This entry records a search among 14 crystals that contain sulfur for one with a mean nearest-neighbour distance of 2.5712 Å, within 0.0200 Å. Candidates are calculated one after another with PET-OMat-S, using UPET. For each candidate, the mean atomic mass is known in advance:

```
candidate,structure,mean atomic mass (u)
Cu2ZnSnS4,I-42m,54.93
Mg5Zn3SeS7,P3m1,38.82
Zn2Cd9HgS12,Cm,71.99
Mo6PbS8,R-3,69.29
GaCuHg2Se3S,Cm,100.43
Cd8Te5S3,P3m1,102.09
V2S5,C2/c,37.45
RuSiS4,Cmmm,42.90
ZrPdTe2S2,P2/m,86.16
NiCuRh4S8,F-43m,56.45
SnPb4S5,R-3m,110.78
Zn4CdSe2S3,Cm,62.81
Cd3HgSe2S2,Cm,94.99
Sn4SeS7,R3m,64.85
```

The choice is guided by earlier results for crystals that contain sulfur: in these, the mean nearest-neighbour distance is mostly larger where the mean atomic mass is higher.

Cd8Te5S3 is tried first and gives 2.6996 Å. As the result is too high, the search moves to a lower mean atomic mass, choosing ZrPdTe2S2 (86.16 u). This gives 2.6112 Å. On a linear estimate, the target corresponds to a mean atomic mass near 78.95 u. Among the remaining crystals Zn2Cd9HgS12 is closest, at 71.99 u, and its result is 2.4919 Å. Search closed after three runs. On the evidence gathered, the wanted mean atomic mass should lie between 71.99 u and 86.16 u. None of the candidates not yet calculated falls in that window. Of those calculated, ZrPdTe2S2 came nearest, at 2.6112 Å.